**Tuning the lattice parameter a of FeCo2NiB4 (Pm) by pressure**

For FeCo2NiB4 (Pm), we seek the pressure at which the lattice parameter a equals 3.90 Å within 0.01 Å, using PBE calculations in VASP. For reference, the available settings are 0, 4, 8 and 16 GPa, and no others.

Starting at 0 GPa, the calculation gives 3.93 Å. It is known that pressure usually shortens the lattice parameters. With the current value too high, the next setting to try is 8 GPa, which yields 3.90 Å. That is close enough to the target of 3.90 Å, and the search stops here.